Our goal is an effective hole mass of 0.40 mₑ, within 0.04 mₑ, and the candidates are 10 crystals of space group Pmm2. Each is calculated separately with PBEsol using VASP.

Earlier calculations give the band gap of each candidate, and these values are listed in the table below.

```json
[
  {"candidate": "YSc3Al2N6", "band gap (eV)": 0.4},
  {"candidate": "Cs2Pb2IBr2Cl3", "band gap (eV)": 1.5},
  {"candidate": "KCuAgI3", "band gap (eV)": 1.5},
  {"candidate": "Al2In4As3P3", "band gap (eV)": 0.6},
  {"candidate": "SrZr2PbO6", "band gap (eV)": 3.4},
  {"candidate": "Zn3CdTe3Se", "band gap (eV)": 0.9},
  {"candidate": "Si3SnC4", "band gap (eV)": 0.8},
  {"candidate": "CaTi2SnO6", "band gap (eV)": 1.7},
  {"candidate": "Sc7GaN8", "band gap (eV)": 2.3},
  {"candidate": "Cs2Pb2Br3F3", "band gap (eV)": 2.8}
]
```

Among crystals of space group Pmm2, a larger band gap has mostly gone together with a larger effective hole mass in earlier results, and the search uses this to decide which candidate to try.

The first candidate is Sc7GaN8, and its effective hole mass comes out as 2.28 mₑ. Being above the target, the result points toward a smaller band gap, so we calculate YSc3Al2N6 (0.4 eV) and find 0.39 mₑ. This crystal is therefore the one the search was looking for.